## A screen of crystals of space group Pm-3m that contain chlorine for a chosen band gap

The aim was to identify which of 14 crystals of space group Pm-3m that contain chlorine had a band gap of 4.86 eV within 0.20 eV. Candidates were calculated one after the other with PBEsol in GPAW 26.7.0.

The volume per atom of each candidate, known from earlier calculations, is listed below.

| candidate | volume per atom (Å³) |
|---|---|
| CsAg3Cl4 | 25.67 |
| Li4Cl3F | 14.77 |
| Na3ClO | 18.05 |
| Li4ClF3 | 10.76 |
| Tl4Br3Cl | 34.37 |
| Ca3BiCl3 | 29.93 |
| Na4ClF3 | 15.44 |
| Ca3AsCl3 | 26.30 |
| Cs3AgCl4 | 36.24 |
| Na4Br3Cl | 25.04 |
| Na4BrCl3 | 22.94 |
| Tl4BrCl3 | 32.55 |
| Ca3PCl3 | 25.42 |
| NaLi3Cl4 | 17.91 |

Earlier results for crystals of space group Pm-3m that contain chlorine showed that those with a larger volume per atom mostly had a smaller band gap. This trend guided the choice of candidates.

The calculation for Cs3AgCl4, the first candidate, yielded 1.73 eV.

This result was too low, so a crystal with a smaller volume per atom was taken next: Ca3PCl3, with 25.42 Å³, gave 1.68 eV.

The value for Ca3PCl3 did not follow the rule of thumb and lay further from the target. The volume per atom alone thus did not decide the outcome, and the search proceeded. Since the value fell short of the target, the next candidate was chosen with a smaller volume per atom. The calculation for Li4Cl3F (14.77 Å³) yielded 5.73 eV.

The last two results, joined by a straight line, pointed to a volume per atom of about 17.06 Å³. Among those left, NaLi3Cl4 was closest at 17.91 Å³, and it gave 5.82 eV.

Against the expected tendency, NaLi3Cl4 gave a value further from the target. The volume per atom was therefore not the only factor, and the search went on. Since the value exceeded the target, the next candidate was chosen with a larger volume per atom. The calculation for Na4BrCl3 (22.94 Å³) yielded 4.75 eV.

This crystal was accordingly the one sought, and no further candidates were examined after five runs.